**The thickness of a film with (11-20) faces at which VB2 (P6/mmm) reaches a chosen surface energy**

The task is to find the thickness of a film with (11-20) faces at which VB2 (P6/mmm) has a surface energy of 2.999 J/m², to within 0.020 J/m². The surface energy is calculated with MACE-MPA-0 in MACE. We are restricted to runs at 4.5, 6, 7.5 and 9 Å.

The first run, at 7.5 Å, gives 3.376 J/m². The first result exceeds the target. A second point is needed to see the direction, so we calculate at 6 Å and get 3.116 J/m². Since the last step helped but fell short, the next run goes further, to 4.5 Å, and gives 2.987 J/m². Since this value lies within the tolerance, no further run is needed.